Here we search for the strain along [110] under uniaxial stress that gives RuSi (CsCl type) a maximum zone-centre phonon frequency without LO shift of 264.50 cm⁻¹, within 3.00 cm⁻¹. Each run is a calculation with PBE in Quantum ESPRESSO. For this question, the runs are limited to -3, -2, -1 and 0 %. Other settings cannot be computed here.

Our first run is at -3 %. It gives 282.28 cm⁻¹. Here is what we know so far: the first run used the end of the range, and its value is too high. The remaining settings all lie on one side of it. Trying -2 % next, we get 262.45 cm⁻¹. That meets the target: at -2 %, the value is 262.45 cm⁻¹. We needed two runs to get here. For exactly 264.50 cm⁻¹, interpolation between the runs gives a setting of about -2.10 %.